### Search for a given formation energy in crystals that contain selenium

Aim: among 11 crystals that contain selenium, find one with a formation energy of -0.4452 eV/atom, within 0.0200 eV/atom. Candidates are calculated one by one with PET-OMAD-S+D3(BJ) in UPET 0.3.1. Known mean atomic mass of the candidates:

```
candidate,mean atomic mass (u)
MoTeSe (P-3m1),100.84
Al4Se3S3 (P2/m),44.10
W2Mo2TeSe6S (P3m1),99.42
LiInCd2Se4 (I-42m),82.81
ZnIn2Se4 (Aem2),87.27
Al2Cu2SeS3 (C2),44.53
Mg2SeS (Ima2),39.91
ZnSe (zinc blende),72.18
Zn4TeSe2S (Pmm2),72.39
NaAsTeSe (P3m1),76.12
Cd2SeS (R3m),83.96
```

For crystals that contain selenium, earlier results suggest that the formation energy is mostly higher where the mean atomic mass is higher, so the choice follows the mean atomic mass.

The search starts with W2Mo2TeSe6S, which gives -0.6134 eV/atom.

The result is too low. Next comes MoTeSe, whose mean atomic mass is higher (100.84 u). It gives -0.4480 eV/atom.

The result meets the target of -0.4452 eV/atom, which ends the search with this crystal.